To find the biaxial strain in the (100) plane giving ZrSi2GeO8 (P2/m) an effective electron mass of 0.657 mₑ (tolerance 0.007 mₑ), a series of PBE calculations was run in Quantum ESPRESSO 7.5. Only the settings -2, -1, 0, +1 and +2 % can be run.

A first calculation at 0 % yields 0.680 mₑ. Too high. With a single point the direction is undetermined, so -1 % is tried next and gives 0.707 mₑ. A straight line through the last two runs reaches the target at about +0.9 %. The nearest available setting is +1 %, which gives 0.644 mₑ. The target of 0.657 mₑ falls between the results for 0 % and +1 %, which are neighbouring settings, but neither result is within the tolerance. No available setting meets the target. The nearest result is 0.644 mₑ, from +1 %. A straight line between the two results gives 0.657 mₑ at about +0.6 %.

A complete list of the runs, in order of execution, follows.

\begin{tabular}{lr}
\hline
strain (\%) & electron mass (mₑ) \\
\hline
0 & 0.680 \\
-1 & 0.707 \\
1 & 0.644 \\
\hline
\end{tabular}